We want to find the strain along [001] under uniaxial stress at which Cd5Te2SeS2 (I-4m2) has a minimum direct gap of 0.333 eV, within 0.007 eV. The runs are done with PBE, using Quantum ESPRESSO. It is worth stating the constraint explicitly: the only settings available for runs are -2.4, -1.2, 0, +1.2 and +2.4 %.

At 0 %, the starting point, the result is 0.370 eV. We are too high, but one run does not show which direction lowers the value. A second run at +2.4 % gives 0.295 eV. Treating the last two runs as lying on a straight line, the target falls at about +1.2 %. At +1.2 %, the nearest available setting, we find 0.334 eV. The result is close enough to the target of 0.333 eV, and no further runs are needed.

The following table gathers the runs from the preceding steps, kept in their original order.

```
strain (%)	minimum direct gap (eV)
0	0.370
2.4	0.295
1.2	0.334
```